For MoSi (P2_13), the share of Si replaced by Bi that gives a lattice parameter a of 5.01 Å, within 0.01 Å, is sought with PBEsol calculations in VASP 6.6.1. Only the settings 0, 6.25, 12.5 and 25 % are available for runs.

A first calculation at 12.5 % yields 4.92 Å. Too low so far. With a single run the direction is unknown, so 25 % is tried next: 5.01 Å. This is within tolerance of the target, 5.01 Å, and the search ends after two runs.